### BaNiO2 (Cmcm): locating a target lattice parameter c as a function of share of Ba replaced by Sr

The share of Ba replaced by Sr required for the lattice parameter c of BaNiO2 (Cmcm) to reach 4.617 Å, within a tolerance of 0.003 Å, is located by a series of SevenNet-l3i5 runs in SevenNet. The search was confined to the discrete settings 0, 25, 50, 75 and 100 %.

The first run, at 0 %, gives 4.630 Å. The value from the first run at an extreme setting was found to be too high, which left settings on one side only. 25 % was taken next and gave 4.618 Å. The tolerance is therefore satisfied, and the search was completed after two runs.